The aim is to find the pressure at which the mean nearest-neighbour distance of Co2PdRuSi8 (Pmmm) reaches 2.2913 Å, within 0.0030 Å. This is determined by calculations with PBEsol in the unnamed code. The admissible settings for a run are limited to 0, 4, 8, 12 and 16 GPa.

The search begins at 12 GPa, where the result is 2.2763 Å. At this stage the result was too low. It is known that pressure usually brings the atoms closer together. Accordingly, the search moved to 8 GPa, where the calculated value was 2.2896 Å. This satisfies the tolerance. In total the search comprised two runs.